The aim was to find which of 9 crystals that contain phosphorus had a shear modulus of 21 GPa, within 1 GPa. The shear modulus was calculated for one candidate at a time with PET-OMat-S+D3(BJ) in UPET 0.3.1.

Each candidate's mean nearest-neighbour distance, as obtained in earlier calculations, is given in the following table.

```
candidate,structure,mean nearest-neighbour distance (Å)
ScAl4Ga2InP8,Pm,2.3757
GaIn4Sb2P3,Cm,2.5411
Al7InSb4As2P2,Cm,2.4813
BaCa2AsP,P4mm,2.8456
Al7Sb3As3P,P1,2.4710
ZrHfP2Cl2,Pm,2.5552
BaNb2P2O11,R-3m,1.7416
SiGeP2,Cm,2.2989
Ba2PI,R-3m,3.3068
```

The search drew on earlier results for crystals that contain phosphorus, in which a larger mean nearest-neighbour distance mostly coincided with a lower shear modulus.

Candidate 1, Al7InSb4As2P2, gave a shear modulus of 32 GPa. Above target, so the search moved to a larger mean nearest-neighbour distance: BaCa2AsP (2.8456 Å) gave 8 GPa. A linear estimate from the last two results placed the target near a mean nearest-neighbour distance of 2.6483 Å. The closest candidate left was ZrHfP2Cl2, at 2.5552 Å, which gave 22 GPa. It matched 21 GPa within the tolerance, which identified it as the crystal looked for. The search took three runs.